We determine the strain along [010] under uniaxial stress for which the volume per atom of B3PN2 (Cm) equals 7.564 Å³ within 0.010 Å³, and we do so by running PBEsol calculations in VASP. For this question, the available settings are -2.4, -1.2, 0, +1.2 and +2.4 %, and we cannot compute any values in between.

At 0 %, our first run yields 7.608 Å³. So far the result is too high. We know that stretching a crystal usually gives it more volume. This points to -1.2 %, which yields 7.539 Å³. The search ends here without a setting that works. Between -1.2 % and 0 % the result crosses 7.564 Å³, but both values fall outside the tolerance. Of the two, -1.2 % comes closest with 7.539 Å³. A straight line between them hits the target at roughly -0.8 %.